The question is which of the 9 crystals of space group Amm2 that contain tungsten reaches a density of states near the Fermi level of 0.628 states/eV per atom within 0.020 states/eV per atom. Each candidate gets its own calculation with PBE in GPAW 26.7.0. The structures were relaxed with PBEsol before these calculations.

Known beforehand is the mean atomic mass of every candidate:

```
candidate,mean atomic mass (u)
IrWO5,65.2
RuWO5,52.1
TaNbW2Mo2,138.9
In2W2BC,103.4
TiWSi4,57.3
Co3Rh3W2,106.7
Co3Ir3W2,140.1
TiAl3CoW,61.9
TiWO5,44.5
```

For crystals of space group Amm2 that contain tungsten, earlier results link mean atomic mass and density of states near the Fermi level. A higher mean atomic mass usually comes with a higher density of states near the Fermi level. The next candidate is chosen on this basis.

RuWO5 goes first and gives 0.249 states/eV per atom.

Since this falls short of the target, the search moves to a higher mean atomic mass. Co3Rh3W2 has 106.7 u and gives 0.624 states/eV per atom.

This crystal meets the target of 0.628 states/eV per atom. The search stops here.